For CaMg2CdSe4 (Cm), I searched for the biaxial strain in the (001) plane that sets its minimum direct gap to 2.77 eV, within 0.01 eV, using HSE06@PBE in GPAW 26.7.0. All structures were first relaxed with r2SCAN, and the calculations start from those. Only the following settings could be computed: 0, +1, +2 and +3 %.

I began with 0 %, which gives 2.81 eV. At the edge of the available range, the first setting gives a value above the target. The search is thus restricted to one side. Setting +2 % is tried next and yields 2.66 eV.

By a straight line through the last two points, the target should lie around +0.5 %. At +1 %, the nearest setting, the result is 2.74 eV. In the end no setting did the job. 0 % and +1 % are neighbours in the range, and the target of 2.77 eV lies between their results, but neither lands within the tolerance. The closer of the two is +1 %, with 2.74 eV. A straight line between them would reach the target at about +0.6 %.